At which biaxial strain in the (11-20) plane does the mean nearest-neighbour distance of Cr3WN4 (P-6m2) come to 2.033 Å, within 0.002 Å? We answer this with SevenNet-0 calculations in SevenNet. Only the following settings can be computed: -2.4, -1.6, -0.8 and 0 %.

The search begins at 0 %. This gives 2.071 Å.

The value so far is too high. We know that stretching a crystal usually moves its atoms apart. The next setting is therefore −1.6 %. It gives 2.047 Å.

Draw a straight line through the last two points. It meets the target near −2.53 %. At −2.4 %, the closest setting, we get 2.034 Å.

This matches the target of 2.033 Å within the tolerance. The search ends after three runs.